For Cd4TeSe2S (Pmm2), which strain along [010] under uniaxial stress gives a mean nearest-neighbour distance of 2.6210 Å within 0.0005 Å? Calculations with Stillinger-Weber in LAMMPS 22 Jul 2025 decide. Restriction: the setting is limited to -2, -1, 0, +1 and +2 %.

First run, at 0 %: 2.6189 Å. The value is too low. Given that stretching a crystal usually moves its atoms apart, the appropriate next setting is +1 %. The run with +1 % gives 2.6208 Å. The result lies within the tolerance around the target 2.6210 Å. The search stops after two runs.